### Exercise: screening films with (100) faces that contain phosphorus for a target work function

Problem: which of 10 films with (100) faces that contain phosphorus has a work function of 4.506 eV, within 0.060 eV? We calculate the work function one candidate at a time, with PBE in VASP 6.6.1.

For each candidate, the mean nearest-neighbour distance is known from earlier work. We list them here.

| candidate | crystal structure | film | mean nearest-neighbour distance (Å) |
|---|---|---|---|
| PdP2(100) | C2/c | 8.8 Å | 2.248 |
| ZrCoP2(100) | P4/nmm | 7.2 Å | 2.379 |
| ZrNiP2(100) | P4/nmm | 5.4 Å | 2.385 |
| VMnP(100) | P4/nmm | 3.5 Å | 2.386 |
| GaRu2P(100) | P2_1 | 4.8 Å | 2.363 |
| Mo2AsP(100) | Pmn2_1 | 9.9 Å | 2.435 |
| TaNbP2(100) | Imm2 | 6.7 Å | 2.464 |
| Co2ReWP2(100) | Pmn2_1 | 3.8 Å | 2.283 |
| CaAg2P2(100) | I4/mmm | 4.2 Å | 2.518 |
| LaNi2P2(100) | I4/mmm | 4.0 Å | 2.349 |

Earlier results for films with (100) faces that contain phosphorus show a trend. Those with a larger mean nearest-neighbour distance mostly have a smaller work function. We use this to guide the choice. First we take ZrNiP2(100). Its work function is 4.340 eV. Too low. Next comes GaRu2P(100), with a smaller mean nearest-neighbour distance of 2.363 Å. It yields 4.604 eV. A straight line through the last two results puts the target at a mean nearest-neighbour distance of about 2.371 Å. Of the remaining crystals, ZrCoP2(100) comes nearest, with 2.379 Å. It gives 4.510 eV. The value matches the target within the tolerance. This crystal is the one sought, found after three runs.